Searching crystals that contain gallium for a target volume per atom

This search looks among 11 crystals that contain gallium for one whose volume per atom equals 26.58 Å³, within 0.60 Å³. Candidates are calculated one after the other with PBEsol in VASP. The candidates are listed below together with their mean atomic mass, which does not need to be calculated.

```
candidate,mean atomic mass (u)
GaIn4SbAs4 (I-4m2),95.05
GaIn5As6 (P-4m2),91.11
Ga5InSb5As (Pmm2),95.60
Al2Ga2AsP3 (Pm),45.16
Ga3Hg (P6_3/mmc),102.44
Al2GaSb3As4P2 (Cm),70.88
Al3GaP4 (Cm),34.32
Al2GaInP4 (Pm),45.30
GaB3SbAs3 (R3m),56.08
GaWBiO6 (P312),62.06
Al2GaInN4 (P-6m2),36.82
```

The choice of candidates is guided by earlier results for crystals that contain gallium: there, a higher mean atomic mass mostly comes with a larger volume per atom.

The first candidate is Al2GaInP4, with a calculated volume per atom of 21.50 Å³.

The last result falls short of the target, so Al2GaSb3As4P2 is calculated next, with a higher mean atomic mass of 70.88 u. It gives 23.59 Å³.

Since the value is too low, a candidate with a higher mean atomic mass is chosen next. This is GaIn5As6, whose mean atomic mass is 91.11 u, and its result is 27.30 Å³.

At this point the workflow stops. The rule used to choose candidates, together with the results gathered, places the wanted mean atomic mass between 70.88 u and 91.11 u. None of the candidates not yet computed has a value in that interval, so no further run is started. The nearest result was that of GaIn5As6, 27.30 Å³.